**Progress on finding the thickness of a hydrogen-capped film with (001) faces that gives Ge (P4_32_12) the wanted band gap**

Using PBEsol in SIESTA 5.4.2, we searched for the thickness of a hydrogen-capped film with (001) faces that brings the band gap of Ge (P4_32_12) to 1.32 eV, with a tolerance of 0.06 eV. The geometries entering these calculations come from an earlier relaxation with PBE. The set of settings we were able to run comprises 3.6, 5.4, 7.2 and 9 Å and nothing else.

We began at 7.2 Å and obtained 1.49 eV.

The result lay too high. To learn which way to move, we ran a second calculation at 9 Å, giving 1.35 eV. Since this is within the tolerance, the search was complete.